This search looks for the pressure that gives Li2TaNbO6 (R3) a band gap of 4.124 eV, to within 0.004 eV. Each run is a PBE calculation in the unnamed code. Runs can be made at 0, 2.5, 5, 7.5 and 10 GPa only.

The search starts at 10 GPa. This gives 4.056 eV. A result that is too low at an extreme setting leaves settings on one side only. The search therefore continued with 5 GPa. This run gave 4.104 eV.

A linear estimate from the last two runs puts the target near 2.9 GPa. The closest setting is 2.5 GPa, which gives 4.123 eV. This is close enough to the target. The search took three runs in all.